Here we search 13 crystals of space group P4/m for a band gap of 3.416 eV within 0.050 eV. We run PBE calculations in VASP, one candidate after the other. Before starting, it helps to look at what is already known. The formation energy of each candidate has been calculated before and is given below.

```
candidate  formation energy (eV/atom)
GaCd4Ni5                      -0.0553
Mg4GaNi5                      -0.2341
NbSbTe8                       -0.1199
Sr2ZrHfO6                     -3.3494
Cs2GePbI6                     -1.0389
Na2LiSbI6                     -0.8848
Cs2SnPbI6                     -1.1098
Y4Pd4SiBi                     -0.8300
KNa2SbI6                      -0.9039
Li2SnPbI6                     -0.7334
GaNi5Hg4                       0.0852
MnFeMo4B4                     -0.4694
LiAu2SbI6                     -0.1148
```

Earlier results for crystals of space group P4/m suggest a trend: a higher formation energy usually comes with a smaller band gap. The choice of candidates follows this trend.

We start with Na2LiSbI6. Its band gap is 0.230 eV. We fell short, so next comes Sr2ZrHfO6, whose formation energy of -3.3494 eV/atom is lower. Its result is 3.438 eV. This result agrees with 3.416 eV within the tolerance, and the search ends with this crystal after two runs.